A crystal with the wanted longitudinal speed of sound among crystals of space group P3m1

You want to know which of 13 crystals of space group P3m1 comes to a longitudinal speed of sound of 4.994 km/s, give or take 0.200 km/s. I work through them one at a time with PBE in CP2K.

Here is the known mean atomic mass of every candidate.

| candidate | mean atomic mass (u) |
|---|---|
| CdHg2Te3 | 149 |
| WMoSiC | 80 |
| Al2InP3 | 44 |
| Hg4TeSeS2 | 134 |
| Si5Sn | 43 |
| GaB2PN2 | 25 |
| AlIn2AsP2 | 66 |
| CdHg2S3 | 102 |
| Si5Ge | 36 |
| Al2PN | 25 |
| CdHg2Se3 | 125 |
| ScAlInN3 | 38 |
| In2BAs3 | 78 |

The choice follows a trend from earlier results for crystals of space group P3m1: a higher mean atomic mass mostly comes with a lower longitudinal speed of sound.

1. In2BAs3 goes first, at 4.153 km/s.
2. Since the result lies below the target, I pick AlIn2AsP2, whose mean atomic mass is lower at 66 u. It gives 4.981 km/s.

This lies within the tolerance, so the search ends with this crystal after two runs.